This search sought the biaxial strain in the (001) plane giving Ba2TiSnO6 (P4/mmm) a minimum direct gap of 3.320 eV, within 0.006 eV. All runs used r2SCANh with VASP. The crystal structures had been relaxed with r2SCAN before these calculations. Runs were possible only at -1, 0, +1 and +2 %.

At 0 %, the first run gave 3.283 eV.

Since the result was too low and the direction was not yet known, a run at -1 % was added. It returned 3.322 eV.

This was within the tolerance, and the search for 3.320 eV ended after two runs.

By interpolation, the exact target of 3.320 eV lay at about -0.95 %.